### Selecting from crystals that contain mercury by bulk modulus

The aim was to find, among 12 crystals that contain mercury, a crystal with a bulk modulus of 47 GPa within 1 GPa. Calculations used PBE+D3(BJ) in SIESTA, one candidate after another. The table below lists the volume per atom of each candidate from earlier calculations.

\begin{tabular}{lrr}
\hline
candidate & structure & volume per atom (Å³) \\
\hline
CdHg3Te4 & P-43m & 34.1 \\
Hg2TeSe & P3m1 & 32.6 \\
Mg3HgO4 & Cmmm & 10.9 \\
MgHg3Te2S2 & P3m1 & 29.6 \\
MgZnHg2Te4 & I-4 & 33.2 \\
Zn3Hg3Te2Se3S & P31m & 27.5 \\
ZnCdHgS3 & P3m1 & 23.8 \\
CsHgSb & P6\_3/mmc & 38.6 \\
CdHgTeSe & P3m1 & 32.2 \\
ZnCdHgSe3 & P3m1 & 27.6 \\
ZnIn4HgS8 & F-43m & 22.6 \\
HgCdTe2 & P-4m2 & 34.2 \\
\hline
\end{tabular}

The choice of candidates followed a trend from earlier results for crystals that contain mercury. In these, the bulk modulus mostly falls as the volume per atom rises.

For CsHgSb, the first candidate, the bulk modulus is 25 GPa.

The value is too low. The next candidate, MgZnHg2Te4, has a smaller volume per atom of 33.2 Å³ and gives 41 GPa.

A straight line through the last two results points to a volume per atom near 31.2 Å³. The nearest candidate left is CdHgTeSe (32.2 Å³), and it gives 46 GPa.

The result lies within the tolerance. This crystal is the one sought for a target of 47 GPa, found after three runs.